The task is to find the biaxial strain in the (0001) plane at which PtRu4 (P-3m1) has a density of states near the Fermi level of 0.992 states/eV per atom, within 0.006 states/eV per atom. I use PBE calculations in VASP 6.6.1 for it. Keep in mind that the setup allows -3, -2, -1 and 0 % and nothing else.

Starting at −3 %, I get a value of 0.872 states/eV per atom. A value below the target came from the very first run, which used an extreme setting. Only the settings on the opposite side are left, and −2 % is tried next, giving 0.909 states/eV per atom.

Drawing a straight line through the last two results, I expect the target near +0.2 %. I run the nearest available setting, 0 %, and get 0.992 states/eV per atom. It falls within the tolerance, which ends the search after three runs.